The question is which strain along [0001] under uniaxial stress brings the band gap of Si3Ge3N8 (R3) to 4.28 eV, within 0.01 eV. Calculations with HSE06@PBE in GPAW answer it. The structures were relaxed beforehand with PBE. Runs are possible only at -0.5, 0, +0.5 and +1 %.

The first run, at −0.5 %, gives 4.34 eV.

The first setting lay at the edge of the range. The resulting value was too high. The search could only continue in one direction. It continued with +0.5 %. The value there is 4.28 eV. This run, at +0.5 %, hits the target with 4.28 eV.